The task is to find which of 10 films that contain titanium has a surface energy of 1.763 J/m², within 0.030 J/m². The surface energy is calculated for one candidate at a time with PBE in Quantum ESPRESSO. For each candidate, the mean nearest-neighbour distance is already available from earlier calculations. The values are as follows.

| candidate | crystal structure | film | mean nearest-neighbour distance (Å) |
|---|---|---|---|
| TiSiGe(010) | Imm2 | 7.0 Å | 2.66 |
| TiAl(10-10) | P-3m1 | 10.2 Å | 2.75 |
| HfTiO4(001) | C2/m | 19.6 Å | 1.91 |
| HfTi2CN2(110) | I4/mmm | 4.4 Å | 2.10 |
| Ti2NbN3(100) | C2/m | 12.9 Å | 2.07 |
| TiTaNbC3(110) | I4mm | 6.7 Å | 2.14 |
| TiCu(100) | Pnma | 5.2 Å | 2.57 |
| TiMo4(110) | I4/m | 10.0 Å | 2.61 |
| Ti2N2O(010) | Cc | 5.2 Å | 1.88 |
| Ti2N(001) | I4_1/amd | 8.9 Å | 2.06 |

In earlier results for films that contain titanium, the surface energy has mostly been higher where the mean nearest-neighbour distance is larger, so the mean nearest-neighbour distance serves as a guide for picking candidates.

The first candidate is Ti2NbN3(100), and its surface energy comes out as 1.200 J/m². The target lies above this result, so the search continues with TiTaNbC3(110), which has a larger mean nearest-neighbour distance of 2.14 Å. It yields 1.478 J/m². Since the value is too low, we pick TiCu(100), whose mean nearest-neighbour distance is larger at 2.57 Å. The calculation gives 1.758 J/m². This is the crystal the search was looking for.